Among 13 point defects in crystals that contain selenium, I looked for one with a change in volume per atom of 0.95 % (within 0.20 %), calculating candidates one by one with PET-OMat-S+D3(BJ) in UPET 0.3.1.

For each candidate, the distance to the site's neighbours from earlier calculations is as follows.

```
candidate    crystal structure                                                                defect  mean distance to neighbours (Å)
WMoSe4                   P-6m2  Cr-doped, −1.2% biaxial strain in the (0001) plane, cell of 24 atoms                            2.441
BiSb3Te3Se3                 P1                                            Pb-doped, cell of 30 atoms                            3.135
TiSnSeS3                  P3m1                                                              16.7% Bi                            3.057
Al2Se2BrCl                Pmm2                     12.5% Sb, −1.2% biaxial strain in the (001) plane                            2.689
CdSe                  wurtzite                                                              12.5% Be                            2.293
ZrSe2                CdI2 type                                             V-doped, cell of 27 atoms                            2.560
InSe                     P-6m2                                            Pb-doped, cell of 32 atoms                            2.834
W3MoSe5S3                 P3m1                                             P-doped, cell of 36 atoms                            2.434
Hf2TiSe3S3                P3m1                                            Cl-doped, cell of 36 atoms                            2.596
HfSnSe2S2                 P3m1                                             V-doped, cell of 24 atoms                            2.466
Mo2TeSe2S                 P3m1  Sb-doped, +1.5% biaxial strain in the (0001) plane, cell of 24 atoms                            2.769
W2Mo2Se7S                   Cm                                             I-doped, cell of 24 atoms                            2.718
Hf2SeS3                   P3m1                                            Cl-doped, cell of 24 atoms                            2.653
```

For point defects in crystals that contain selenium, previous results indicate that the distance to the site's neighbours and the change in volume per atom tend to rise together: where the distance to the site's neighbours is larger, the change in volume per atom is mostly larger as well. This informs the order of candidates.

For the first candidate, Cr-doped WMoSe4, the change in volume per atom comes out as −0.37 %.

That is too low, so the next candidate should have a larger distance to the site's neighbours: V-doped ZrSe2, at 2.560 Å. It gave −2.42 %.

The result for V-doped ZrSe2 moved away from the target, against the rule of thumb, so the distance to the site's neighbours is evidently not all that counts. Since the result is below the target, I chose a crystal with a larger distance to the site's neighbours, namely Sb-doped Mo2TeSe2S (2.769 Å), which gave 0.05 %.

Draw a straight line through the last two points. It reaches the target at a distance to the site's neighbours of roughly 2.845 Å. Pb-doped InSe, at 2.834 Å, is the closest match left. It gives 0.88 %.

The result agrees with 0.95 %, which identifies this crystal as the one sought.